# Tuning the minimum direct gap of WMoS4 (C2/m) by number of layers

The aim was to find the number of layers at which the minimum direct gap of WMoS4 (C2/m) reached 1.79 eV, within 0.01 eV. This was done with PBE+D3(BJ) calculations in VASP 6.6.1. Runs could be performed only at 1, 2, 3 and 4 layers.

The search began at 3 layers, which gave 1.57 eV. The value lay below the target, but one run did not indicate the direction of change. A second run at 2 layers gave 1.65 eV. Since the last step had not gone far enough, the search continued in the same direction to 1 layer, which gave 1.79 eV. This was within the tolerance, and the search ended there.